## Search among films with (110) faces that contain platinum for a given maximum atomic spin moment

A maximum atomic spin moment of 0.8 μB, within 0.1 μB, is the target for a search among 12 films with (110) faces that contain platinum. The calculations use WC in FLEUR MaX-R8.1, one candidate after another. All structures come from an earlier relaxation with PBEsol.

The following table lists the density of states near the Fermi level for every candidate, taken from earlier calculations.

| candidate | crystal structure | film | DOS within 0.2 eV of the Fermi level (states/eV per atom) |
|---|---|---|---|
| Co3PdPt2(110) | – | 11 Å, Pd at the surface | 1.3 |
| Co3Pt2Si(110) | – | 11 Å, Si at the surface | 1.2 |
| FeNiPt2(110) | – | 8 Å, Ni at the surface | 0.9 |
| FeCoPt2(110) | – | 8 Å, Co at the surface | 1.1 |
| VPtSi(110) | – | 8 Å, Si at the surface | 0.9 |
| FePt(110) | P4/mmm | 5.7 Å | 1.0 |
| AlCo3Pt2(110) | – | 11 Å, Al at the surface | 1.3 |
| Ni2Pt(110) | – | 7 Å, Pt at the surface | 1.8 |
| CoPt(110) | – | 11 Å, Pt at the surface | 1.3 |
| FeCo2Pt(110) | – | 8 Å, Pt at the surface | 1.1 |
| Ni5Pd3Pt2(110) | – | 9 Å, Pt at the surface | 1.6 |
| Fe2NiPt(110) | Pmmm | 8.5 Å | 0.9 |

For films with (110) faces that contain platinum, earlier results link a higher density of states near the Fermi level to a smaller maximum atomic spin moment in most cases. The choice of the next candidate follows this trend.

The calculation for FePt(110) comes first and yields 3.1 μB. The value is too high. With a higher density of states near the Fermi level of 1.6 states/eV per atom, Ni5Pd3Pt2(110) is next and gives 0.8 μB. The result lies within the tolerance, so this crystal is the one sought. The search took two runs.